The elastic constant C12 of Sc2GaN3 (I4/mmm) is to reach 59.9 GPa, within 0.7 GPa, by choice of the strain along [001] under uniaxial stress. Runs use PBEsol in Quantum ESPRESSO. No settings other than -4.5, -3, -1.5 and 0 % are available for runs.

Starting at -3 % gives 62.1 GPa. Too high. With one run the direction is unknown, so a second run is made at -1.5 %: 66.0 GPa. The last two runs, joined by a straight line, put the target at about -3.8 %. The run at -4.5 %, nearest available, gives 58.6 GPa. Between the neighbouring settings -4.5 % and -3 % the result passes 59.9 GPa without either coming within the tolerance. The nearest result is 58.6 GPa, for -4.5 %. A straight line between the two gives the target at about -3.9 %.

Each run described above appears in the following table, in chronological order.

```
strain (%)  C12 (GPa)
-3               62.1
-1.5             66.0
-4.5             58.6
```